Goal: find, among 14 crystals that contain phosphorus, one with a band gap of 1.347 eV (±0.060 eV). Each candidate is calculated in turn with LDA in Elk 10.4.9. Relaxation was done separately, with PBE.

Candidates and their known mean atomic mass:

```
candidate	structure	mean atomic mass (u)
Al2AsP	P-4m2	39.96
GaP	R-3m	50.35
SnP	rock salt	74.84
BP	wurtzite	20.89
AlInP2	P-4m2	50.94
Ca3PI3	Pm-3m	75.99
In2PN	P-4m2	68.66
Al3Sb2P	I-4m2	59.24
AlGaInP3	Cm	50.74
GaAlP2	P3m1	39.66
Ga3SbAsP	Cm	72.80
Ca3PF3	Pm-3m	29.74
Mo4BP2C	P-3m1	58.57
In3SbAsP	Cm	95.35
```

For crystals that contain phosphorus, previous calculations show mean atomic mass and band gap mostly moving in opposite directions: a higher mean atomic mass, a smaller band gap. The choice follows from that. Ca3PF3 goes first and gives a band gap of 2.070 eV. Since the value is too high, the next candidate is AlInP2, whose mean atomic mass is higher (50.94 u). Result: 1.373 eV. This crystal fits, so the search stops.